Goal for Ga2O3 (C2/m): find the share of Ga replaced by Al at which its mean nearest-neighbour distance reaches 1.7801 Å, within 0.0050 Å. We calculate this with LDA in GPAW. The available settings are limited to 0, 25, 50, 75 and 100 %, and the answer must be sought among these.

First run at 50 %: 1.8026 Å. That is too high, and one run doesn't show which way to go, so we tried 0 % next. It gives 1.8812 Å.

The linear estimate says about 64 %. We ran the nearest available setting, 75 %, and got 1.7945 Å. Right direction, not far enough yet. Next is 100 %: 1.7832 Å. That matches 1.7801 Å within the tolerance. Search finished.